The question is which of 12 crystals of space group P-1 that contain silicon has a density of 4.064 g/cm³, within 0.100 g/cm³. Candidates were calculated one after another with PBE using VASP.

The candidates are listed below together with their known mean atomic mass.

| candidate | mean atomic mass (u) |
|---|---|
| In2SiH2 | 52 |
| Si3B4 | 18 |
| TiSi | 38 |
| HfBe2Si2 | 51 |
| Sc4Si | 42 |
| Ti3Si8 | 33 |
| Si4Ge | 37 |
| SiTe | 78 |
| HfSi2B2 | 51 |
| Si4P | 29 |
| TaSi6 | 50 |
| Si2Te4S | 86 |

Earlier results for crystals of space group P-1 that contain silicon show that those with a higher mean atomic mass mostly have a higher density. This relation was used to guide the choice of candidates. The calculation for Ti3Si8, taken first, gave 3.689 g/cm³. A crystal with a higher mean atomic mass was needed after this low value, and TiSi, at 38 u, was calculated, giving 4.058 g/cm³. The result matches the target of 4.064 g/cm³, and the search among the crystals was ended.